To find a crystal among 9 lanthanum vacancies whose defect formation energy equals 2.3 eV within 0.2 eV, we calculated the defect formation energy candidate by candidate using PBE in VASP. The candidates and their outward shift of the neighbours, taken from earlier calculations, are summarised in the following table.

| candidate | crystal structure | defect | mean outward shift of neighbours (Å) |
|---|---|---|---|
| La2Mg17 | P6_3/mmc | La vacancy (18-fold site), cell of 37 atoms | 0.0 |
| LaCuSeO | P4/nmm | La vacancy, cell of 31 atoms | 0.2 |
| La2TiZnO6 | R-3 | La vacancy, cell of 29 atoms | 0.3 |
| La2FeRuSi2 | P-4m2 | La vacancy, cell of 23 atoms | 0.0 |
| LaScH4 | R-3m | La vacancy, cell of 23 atoms | 0.1 |
| LaFeO3 | R-3c | La vacancy, cell of 29 atoms | 0.2 |
| LaNiBN | P4/nmm | La vacancy, cell of 31 atoms | 0.0 |
| La2BiO2 | I4/mmm | La vacancy, cell of 24 atoms | 0.2 |
| LaSb | rock salt | La vacancy, cell of 31 atoms | 0.0 |

For lanthanum vacancies, a larger outward shift of the neighbours has mostly been found alongside a higher defect formation energy in earlier results, which informed the order in which candidates were examined.

For the first candidate, the La vacancy in LaFeO3, we obtain a defect formation energy of 8.6 eV.

As the value lies above the target, the search continued with the La vacancy in La2Mg17, which has a smaller outward shift of the neighbours of 0.0 Å and gives 2.4 eV.

This crystal is therefore the one sought, and the search ended after two runs.